Runs with PET-OMAD-S in UPET 0.3.1 determine at which share of As replaced by Bi the Young's modulus of YAs (rock salt) comes to 108.98 GPa, within 2.00 GPa. The available settings are limited to 0, 25, 50, 75 and 100 %.

The search starts at 75 %, with a result of 91.14 GPa.

Too low, with no direction known from one run. A second run at 100 % yields 83.34 GPa.

The last two runs, joined by a straight line, put the target at about 18 %. The run at 25 %, nearest available, gives 107.82 GPa.

That meets the target: 25 %, with 107.82 GPa.

The following table collects the runs in the sequence in which they were performed.

```
share replaced (%)	Young's modulus (GPa)
75	91.14
100	83.34
25	107.82
```